Which of 13 films that contain zinc has a surface energy of 0.239 J/m², within 0.050 J/m²? Runs with PBE in the unnamed plane-wave code test one candidate at a time. The candidates and their mean nearest-neighbour distance, as known from earlier calculations, are as follows.

| candidate | crystal structure | film | mean nearest-neighbour distance (Å) |
|---|---|---|---|
| Zn3CdS4(11-20) | P3m1 | 5.9 Å | 2.32 |
| MgZn3Se2S2(11-20) | P3m1 | 8.0 Å | 2.37 |
| ZnHg2SeS2(11-20) | P3m1 | 4.2 Å | 2.42 |
| ZnCdTeSe(11-20) | R3m | 6.6 Å | 2.54 |
| ZnO(110) | zinc blende | 6.5 Å | 1.92 |
| LiZnP(110) | half-Heusler | 18.3 Å | 2.46 |
| Mg2ZnO3(001) | Immm | 18.2 Å | 2.09 |
| Mg3Zn2O5(001) | Immm | 15.1 Å | 2.09 |
| MgZnCdO3(11-20) | P3m1 | 9.4 Å | 2.03 |
| ZnSe(110) | zinc blende | 6.1 Å | 2.43 |
| Mg3ZnIn2(010) | P-62m | 9.9 Å | 2.98 |
| ZnCdTe2(11-20) | P3m1 | 6.8 Å | 2.70 |
| ZnCd3Se2S2(010) | Cm | 4.2 Å | 2.42 |

Earlier data on films that contain zinc: mean nearest-neighbour distance and surface energy mostly move in opposite directions. So a larger mean nearest-neighbour distance points to a lower surface energy. This guides the selection.

Run 1 is for MgZnCdO3(11-20). It gives 1.243 J/m². Too high. So the next candidate has a larger mean nearest-neighbour distance. This is ZnCdTeSe(11-20), at 2.54 Å. Result: 0.270 J/m². This is the crystal we were looking for. No further candidate is needed.